## Crystals of space group C2/m screened by Young's modulus

Which of 14 crystals of space group C2/m has a Young's modulus of 202.03 GPa, within 10.00 GPa? We calculate the Young's modulus with PET-MAD-S 1.6 in UPET, one candidate at a time.

From earlier calculations we already know the mean nearest-neighbour distance of every candidate, as the following table shows.

```json
[
  {"candidate": "In4TeS3", "mean nearest-neighbour distance (Å)": 2.5806},
  {"candidate": "SrTaNO2", "mean nearest-neighbour distance (Å)": 2.1181},
  {"candidate": "Ga2In3N5", "mean nearest-neighbour distance (Å)": 2.1360},
  {"candidate": "YSc4N5", "mean nearest-neighbour distance (Å)": 2.2205},
  {"candidate": "Ag2Pt3", "mean nearest-neighbour distance (Å)": 2.7573},
  {"candidate": "Zr5SiN6", "mean nearest-neighbour distance (Å)": 2.1375},
  {"candidate": "YSc6InN8", "mean nearest-neighbour distance (Å)": 2.2379},
  {"candidate": "TiW2SnS8", "mean nearest-neighbour distance (Å)": 2.4296},
  {"candidate": "Y2ScAl3N6", "mean nearest-neighbour distance (Å)": 2.1340},
  {"candidate": "ReGe2", "mean nearest-neighbour distance (Å)": 2.5484},
  {"candidate": "ZrNb3N4", "mean nearest-neighbour distance (Å)": 2.1994},
  {"candidate": "Pb6Te2SeS3", "mean nearest-neighbour distance (Å)": 3.0357},
  {"candidate": "WMoSi4", "mean nearest-neighbour distance (Å)": 2.5797},
  {"candidate": "NaAg4Cl5", "mean nearest-neighbour distance (Å)": 2.7799}
]
```

We can use a trend from earlier results for crystals of space group C2/m: those with a larger mean nearest-neighbour distance mostly show a lower Young's modulus.

We start with YSc6InN8, which gives 336.29 GPa.

Since the result is above the target, the next candidate should have a larger mean nearest-neighbour distance. We choose ReGe2 (2.5484 Å), which gives 208.90 GPa.

That is within the tolerance, so the search ends with this crystal.